In this example we search among 16 crystals of three elements. The goal is a longitudinal speed of sound of 3.8 km/s, within 0.2 km/s. We run PBEsol calculations in VASP, one candidate after another. Before we start, let us look at what is known. Earlier calculations provide the mean nearest-neighbour distance of each candidate. The table lists them.

```json
[
  {"candidate": "AlCuIr", "structure": "half-Heusler", "mean nearest-neighbour distance (Å)": 2.44},
  {"candidate": "Al2GaN3", "structure": "P-3m1", "mean nearest-neighbour distance (Å)": 2.04},
  {"candidate": "K3AuO", "structure": "Pm-3m", "mean nearest-neighbour distance (Å)": 2.82},
  {"candidate": "Si5PbC6", "structure": "P31m", "mean nearest-neighbour distance (Å)": 1.91},
  {"candidate": "Mg2TeSe", "structure": "I-42d", "mean nearest-neighbour distance (Å)": 2.63},
  {"candidate": "Ga3SbP2", "structure": "I-4m2", "mean nearest-neighbour distance (Å)": 2.42},
  {"candidate": "MgSe2O5", "structure": "C2/c", "mean nearest-neighbour distance (Å)": 1.76},
  {"candidate": "KLiS", "structure": "P6_3/mmc", "mean nearest-neighbour distance (Å)": 2.69},
  {"candidate": "KAg2Cl3", "structure": "Immm", "mean nearest-neighbour distance (Å)": 2.70},
  {"candidate": "YGaO3", "structure": "Pnma", "mean nearest-neighbour distance (Å)": 2.03},
  {"candidate": "SrAlSn", "structure": "P-6m2", "mean nearest-neighbour distance (Å)": 2.93},
  {"candidate": "Sc2AlN3", "structure": "I-4m2", "mean nearest-neighbour distance (Å)": 2.01},
  {"candidate": "Mg2Cd3Se5", "structure": "I-4m2", "mean nearest-neighbour distance (Å)": 2.60},
  {"candidate": "NaSbO2", "structure": "C2/c", "mean nearest-neighbour distance (Å)": 2.07},
  {"candidate": "NbAl3Ni2", "structure": "P4/mmm", "mean nearest-neighbour distance (Å)": 2.53},
  {"candidate": "Ta3NbC4", "structure": "P4/mmm", "mean nearest-neighbour distance (Å)": 2.21}
]
```

We can use earlier results for crystals of three elements. In these, a larger mean nearest-neighbour distance usually comes with a lower longitudinal speed of sound. So the mean nearest-neighbour distance helps us choose. We start with KAg2Cl3. The calculation gives 3.2 km/s. This falls short of the target. Next we look for a smaller mean nearest-neighbour distance. We take Mg2Cd3Se5, whose mean nearest-neighbour distance is 2.60 Å. It yields 3.9 km/s. That is a match. The crystal meets the target of 3.8 km/s, and the search ends after two runs.